The question is which of 11 crystals that contain boron has a maximum zone-centre phonon frequency without LO shift of 886.3 cm⁻¹, within 30.0 cm⁻¹. The maximum zone-centre phonon frequency without LO shift is calculated for one candidate at a time, with PET-OMat-S in UPET. The table below gives the bulk modulus for each candidate. These values come from earlier calculations.

| candidate | structure | bulk modulus (GPa) |
|---|---|---|
| GaBSbAs | Pmm2 | 72.77 |
| InB2Sb3 | Imm2 | 66.48 |
| VBO3 | R-3c | 186.85 |
| VSnBC | P3m1 | 89.52 |
| LiPbBO4 | I-4 | 70.57 |
| ZnGeB2C | Pmn2_1 | 96.42 |
| AlB2Sb2P | I-4m2 | 85.49 |
| FeMoB8 | C2/m | 258.13 |
| Ga3InBAs5 | R3m | 62.27 |
| MnFeB | Ima2 | 166.20 |
| GaBAsP | Pmm2 | 98.45 |

Earlier results for crystals that contain boron show a pattern. Those with a higher bulk modulus mostly have a higher maximum zone-centre phonon frequency without LO shift. This guides our choice among them.

The first crystal tried is AlB2Sb2P. The result is 595.1 cm⁻¹. Since the result is too low, the next candidate has a higher bulk modulus. It is MnFeB, whose bulk modulus is 166.20 GPa. The calculation gives 584.0 cm⁻¹. The result for MnFeB is further from the target than before. This runs against the rule of thumb. Other factors besides the bulk modulus play a part. The search continues. Since the result is too low, the next candidate has a higher bulk modulus. It is FeMoB8, whose bulk modulus is 258.13 GPa. The calculation gives 896.4 cm⁻¹. This crystal meets the target within the tolerance. No further candidates are needed.